For CaZrI2O2 (P4mm), runs with PBE+D3(BJ) in GPAW 26.7.0 search for the pressure that brings the lattice parameter c to 8.92 Å, within 0.02 Å. At settings other than 0, 0.5, 1 and 2 GPa, no runs can be done.

First run: 0 GPa, giving 9.11 Å.
Next is 0.5 GPa, chosen because pressure usually shortens the lattice parameters and the value so far is too high. It gives 9.01 Å.
Drawing a straight line through the last two points puts the target near 0.95 GPa, so 1 GPa comes next and gives 8.92 Å.
This falls within the tolerance, so the search for 8.92 Å ends with three runs.